### The shear strain between [110] and [001] at which GaN (zinc blende) reaches the minimum direct gap I was after

For GaN (zinc blende), I searched for the shear strain between [110] and [001] that sets its minimum direct gap to 1.615 eV, within 0.009 eV, using PBEsol in VASP 6.6.1. The settings available to me were limited to 0, +1.5, +3 and +4.5 %.

The first calculation, at 0 %, comes out at 1.728 eV. At the edge of the available range, the first setting gives a value above the target. The search is thus restricted to one side. Setting +3 % is tried next and yields 1.612 eV. That is close enough to the target of 1.615 eV, so the search ends after two runs.